The question was which pressure brings the mean nearest-neighbour distance of Nb6P5C (P2/m) to 2.3585 Å, give or take 0.0010 Å. I answered it with PBEsol runs in VASP. We can only run it at 0, 3, 6 and 9 GPa.

I started at 0 GPa. That gave 2.3689 Å. So far the value is too high. Since pressure usually brings the atoms closer together, the next setting should be 3 GPa. It gives 2.3590 Å. This lies within the tolerance of the target. The search took two runs.